To find which of 11 crystals of the CsCl type has a lattice parameter a of 3.2068 Å within 0.0200 Å, I calculated the candidates one by one using SIESTA 5.4.2 at the LDA level. For all candidates the mean atomic mass is known beforehand, as shown here.

| candidate | mean atomic mass (u) |
|---|---|
| MnZn | 60.2 |
| TlBi | 206.7 |
| HfCu | 121.0 |
| AlCo | 43.0 |
| LiNb | 49.9 |
| ZrAg | 99.5 |
| AlIr | 109.6 |
| TiNb | 70.4 |
| ZnCo | 62.2 |
| VRu | 76.0 |
| AlRh | 64.9 |

For crystals of the CsCl type, earlier results indicate that the lattice parameter a is mostly larger where the mean atomic mass is higher. I chose the candidates accordingly.

I began with LiNb, which gave 3.0686 Å. To bring the value up, I chose TiNb, whose mean atomic mass is higher at 70.4 u. Its result was 3.2010 Å. This crystal is the one that was sought, and the search ended after two runs.